To find where the film height of ZrTi2SnS8 (single layer) equals 3.207 Å within 0.010 Å, we vary the biaxial strain in its plane and calculate each setting with PBEsol in GPAW. We compute this quantity only at 0, +1, +2 and +4 %.

At 0 %, the calculation yields 3.266 Å. Because the first run sits at an extreme setting and its value exceeds the target, every remaining candidate lies on one side. The next run uses +2 % and yields 3.158 Å. A linear estimate from the last two runs puts the target near +1.1 %, so we run at +1 %, the closest available setting, and obtain 3.213 Å. This result lies within the tolerance, and the search ends.